## Screening crystals that contain magnesium by minimum direct gap

The question was which of 10 crystals that contain magnesium has a minimum direct gap of 1.537 eV, within 0.080 eV. The minimum direct gap had to be calculated with LDA in FLEUR for one candidate at a time. The calculations used crystal structures that had previously been relaxed with PBEsol. The table below lists the mean atomic mass of each candidate, which was known beforehand:

```
candidate          structure  mean atomic mass (u)
MgZnSnO4                Imma                    39
Mg2C            antifluorite                    20
Mg2HgTe2Se             I-4m2                    97
SrMg2As2               P-3m1                    57
Mg2SeS                 P-4m2                    40
Mg3PH3                 Pm-3m                    15
KMgCl3      cubic perovskite                    34
MgPb2TeSe2             P-3m1                   121
MgCd2Te3               I-4m2                   105
MgSiAs2                I-42d                    51
```

For crystals that contain magnesium, earlier results indicate that the minimum direct gap is mostly smaller where the mean atomic mass is higher. The choice of candidates followed this. The first calculation, for Mg3PH3, gave 2.324 eV. That is too high, so I took a crystal with a higher mean atomic mass next: MgZnSnO4, with a mean atomic mass of 39 u. It gave 1.458 eV. This crystal is therefore the one sought, found after two runs.